# Young's modulus screening across crystals that contain aluminium

The aim is to find, among 14 crystals that contain aluminium, one with a Young's modulus of 164 GPa (tolerance 8 GPa). Each candidate is calculated in turn with PBE in the unnamed plane-wave code.

Earlier calculations give the following formation energies for the candidates:

```
candidate    structure  formation energy (eV/atom)
YSc4AlN6            Cm                     −1.6376
Y2ScAlN4        I4/mmm                     −1.3422
Al3As2P          I-4m2                     −0.5320
Zn2Cr3AlS8        R-3m                     −0.8422
Y2Sc3AlN6         C2/m                     −1.5785
Al2Ga2SbAs3         Pm                     −0.3306
Al2Ru             Fddd                     −0.6995
ScAl2GaO6           R3                     −2.7712
ZrAl3           I4/mmm                     −0.4949
Y2AlGa2InN6         P1                     −0.8110
ScAlInN3            Cc                     −0.9431
Ca2Al7GaO14         P1                     −2.9125
Al3As2P         Cmc2_1                     −0.5327
AlGa2AsP2         P3m1                     −0.4636
```

Previous results for crystals that contain aluminium say that a higher formation energy mostly means a lower Young's modulus, at least within this group. The search relies on that.

The first run, for YSc4AlN6, gives 305 GPa. Since the value is too high, a higher formation energy is needed. Al2Ga2SbAs3, with −0.3306 eV/atom, gives 91 GPa. A straight line through the last two results puts the target at a formation energy of about −0.7764 eV/atom. The closest remaining candidate is Y2AlGa2InN6 (−0.8110 eV/atom), which gives 146 GPa. From a straight-line estimate the target should lie at a formation energy of about −0.9682 eV/atom. Next is ScAlInN3 (−0.9431 eV/atom), giving 165 GPa. Within tolerance: ScAlInN3 gives 165 GPa. Total: four runs.